We searched for the share of S replaced by Se that brings the mean nearest-neighbour distance of GaInS2 (single layer) to 2.51 Å within 0.01 Å, using PET-OMAD-S in UPET. The possible settings are 0, 25, 50, 75 and 100 %, and no others.

The run at 0 % comes first and gives 2.43 Å. With the first run at an extreme setting and its value too low, the search can only continue to one side. 50 % gives 2.46 Å. Right direction, too short a step. Going on to 100 % gives 2.55 Å. A straight line through the last two runs reaches the target near 78 %. The nearest available setting, 75 %, gives 2.51 Å. The target, 2.51 Å, is met within tolerance, and the search ends.